## Choosing among crystals of two elements by their elastic constants C12

The task is to find, among 17 crystals of two elements, one whose elastic constant C12 is 95 GPa to within 4 GPa. Each candidate is calculated separately with PBE+D3(BJ) in VASP.

From earlier calculations we know the mean nearest-neighbour distance of each candidate. These values are collected below.

```
candidate           mean nearest-neighbour distance (Å)
TiS2 (P6_3mc)                                      2.41
NbS2 (P6_3/mmc)                                    2.47
AlP (zinc blende)                                  2.36
AlAs (wurtzite)                                    2.45
HfO2 (P6_3mc)                                      2.10
HgS (P3_221)                                       2.41
GaAs (zinc blende)                                 2.46
PtPb2 (I4/mmm)                                     2.96
InN (zinc blende)                                  2.17
MgCl2 (CdI2 type)                                  2.50
SbTe (P-3m1)                                       3.02
InP (zinc blende)                                  2.55
InN (wurtzite)                                     2.17
PdTe2 (CdI2 type)                                  2.71
ZrO2 (CdI2 type)                                   2.12
ScI3 (P-31m)                                       2.88
VI2 (CdI2 type)                                    2.81
```

For crystals of two elements, earlier results show that mean nearest-neighbour distance and elastic constant C12 mostly move in opposite directions: a larger mean nearest-neighbour distance usually means a lower elastic constant C12. The choice follows from this.

The first candidate is VI2, with an elastic constant C12 of 17 GPa.

The result is below the target. We therefore turn to a crystal with a smaller mean nearest-neighbour distance, namely ZrO2 (2.12 Å), and obtain 86 GPa.

Too low. A smaller mean nearest-neighbour distance should help, so the next candidate is HfO2, with a mean nearest-neighbour distance of 2.10 Å. It gives 94 GPa.

Its value matches the target of 95 GPa within the tolerance, and the search stops after three runs.